A crystal with the wanted formation energy among crystals of space group Immm that contain fluorine

Here is how I searched 8 crystals of space group Immm that contain fluorine for a formation energy of -2.6063 eV/atom, within 0.0200 eV/atom. The runs used PBE in VASP, one candidate at a time.

Each candidate's mean atomic mass was already available:

<table>
<tr><th>candidate</th><th>mean atomic mass (u)</th></tr>
<tr><td>AlFeF5</td><td>25</td></tr>
<tr><td>MgCd3F8</td><td>43</td></tr>
<tr><td>Li3Ag2F5</td><td>33</td></tr>
<tr><td>MgMn3F8</td><td>28</td></tr>
<tr><td>Na3Ag2F5</td><td>38</td></tr>
<tr><td>MgZn3F8</td><td>31</td></tr>
<tr><td>Cs2CdClF3</td><td>67</td></tr>
<tr><td>AlInCu2F8</td><td>35</td></tr>
</table>

Earlier results help here. For crystals of space group Immm that contain fluorine, those with a higher mean atomic mass mostly show a higher formation energy. So the mean atomic mass guides the search.

The first run was for Na3Ag2F5. It gave a formation energy of -2.0041 eV/atom. The value was too high, so the next candidate needed a lower mean atomic mass. AlFeF5 has 25 u. Its result was -2.8328 eV/atom. A linear estimate from the last two results points to a mean atomic mass near 29 u. The closest remaining candidate is MgMn3F8 (28 u). The result was -2.6622 eV/atom. The last two results, on a straight line, call for a mean atomic mass near 29 u. Among the remaining crystals, MgZn3F8 is closest with 31 u. Its result was -2.6084 eV/atom. That matches -2.6063 eV/atom within the tolerance. This is the one. It took four runs.